This entry documents a search for the share of Si replaced by Al at which TiSi2 (Cmcm) attains a volume per atom of 14.783 Å³ (tolerance 0.070 Å³), using r2SCAN in the unnamed code. Results exist for the settings 0, 37.5, 50, 75 and 100 % only. Intermediate settings were not computed.

The first run, at 50 %, gives 14.963 Å³. The value is too high, and a single point does not indicate the direction of change. A second run at 0 % gives 14.164 Å³.

A straight line through the last two runs reaches the target at about 39 %. The nearest available setting is 37.5 %, which gives 14.784 Å³. This is within the tolerance, and the search ends here.